The question is which of 14 crystals that contain beryllium has a minimum direct gap of 1.48 eV, within 0.20 eV. The minimum direct gap is calculated with PBEsol in Quantum ESPRESSO 7.5, one candidate at a time. Earlier calculations give the volume per atom of each candidate, as listed in the table below.

```
candidate,structure,volume per atom (Å³)
ZnBe2Cl6,C222,27.543
Be2C,antifluorite,6.672
BeS,zinc blende,14.163
BeSO4,I-4,11.788
BeCd3Se2S2,P3m1,23.616
ZnBe2N2,P-3m1,7.647
Zn6BeHgS8,P3m1,19.235
Zn3BeSe4,P3m1,20.959
Be3CdO4,Pm,9.454
BeSe,NiAs type,14.430
BeS2,Cccm,20.594
BeS,P4_2/mnm,14.816
ZnBeCdTe3,P3m1,27.959
BaBeSe2,P3m1,28.445
```

Earlier results for crystals that contain beryllium point to a tendency for the minimum direct gap to be smaller when the volume per atom is larger, and the search makes use of this.

The first candidate is ZnBe2Cl6, with a calculated minimum direct gap of 4.80 eV. Since the result lies above the target, the next candidate should have a larger volume per atom. The crystal BaBeSe2, with 28.445 Å³, gives 1.53 eV. This meets the target of 1.48 eV within the tolerance, so this crystal is the match, after two runs.